We searched for the share of Te replaced by Se at which CdTe (zinc blende) had a volume per atom of 34.608 Å³, allowing a deviation of 0.300 Å³. All runs used PET-MAD-S 1.6+D3(BJ) in UPET. We could only run calculations at 0, 25, 50, 75 and 100 %, so we limited the search to these settings.

At 100 %, the first calculation gave 28.369 Å³. We had started at one end of the range, and the result there was already too low. Because no setting lay further out on that side, the search could only continue in the other direction. The next run used 75 % and returned 29.878 Å³.

The direction was right and the step too small. A run further on, at 25 %, gave 32.978 Å³. The value moved toward the target but did not reach it. We went further to 0 %, which gave 34.511 Å³. That was close enough, and the search ended here.

The following table summarizes each run described above, from the first to the last.

| share replaced (%) | volume per atom (Å³) |
|---|---|
| 100 | 28.369 |
| 75 | 29.878 |
| 25 | 32.978 |
| 0 | 34.511 |